The maximum zone-centre phonon frequency without LO shift of 11 crystals of four elements is calculated one by one with PBEsol in VASP until one comes within 20.00 cm⁻¹ of 313.78 cm⁻¹. The table below collects the mean nearest-neighbour distance of the candidates, as found in earlier calculations.

```
candidate	mean nearest-neighbour distance (Å)
TaAlN2O (C2/m)	1.911
NbAlCoNi (Pmmm)	2.534
Cs3Rb2I3Br2 (I4/mmm)	3.591
AlB2AsP2 (I-4m2)	2.082
ScAlGa2S6 (R3)	2.393
B7As2P3N2 (Imm2)	1.857
Y2ScAlN4 (R-3m)	2.257
La2GePbO6 (P4/mmm)	2.155
KLaZr2O6 (P4/mmm)	2.217
AlGa2In3P6 (Pm)	2.402
Sc2AlInN4 (I-4m2)	2.130
```

Since earlier results for crystals of four elements show that those with a larger mean nearest-neighbour distance mostly have a lower maximum zone-centre phonon frequency without LO shift, the mean nearest-neighbour distance of each candidate offered a guide to where its maximum zone-centre phonon frequency without LO shift would lie. The first result is that of KLaZr2O6: 756.64 cm⁻¹. This is above the target, and NbAlCoNi is chosen next for its larger mean nearest-neighbour distance of 2.534 Å. It yields 317.18 cm⁻¹. The search ends here, as this crystal is the one that was looked for.